Finding the biaxial strain in the (100) plane that gives PdPBr (P2_12_12_1) a chosen density

The aim is a density of 5.54 g/cm³ for PdPBr (P2_12_12_1), within 0.01 g/cm³, and the setting to vary is the biaxial strain in the (100) plane. Each run is a PBE calculation in Quantum ESPRESSO 7.5. The runs I have available cover -1.5, -1, -0.5 and 0 % and nothing in between.

My first calculation is at 0 %. It gives 5.50 g/cm³. The value so far is too low. Since stretching a crystal usually lowers its density, I move to -1 %, which gives 5.58 g/cm³. A straight line through the last two runs reaches the target at about -0.50 %. The nearest setting available is -0.5 %, which gives 5.54 g/cm³. The result lies within the tolerance of the target, so I am done after three runs.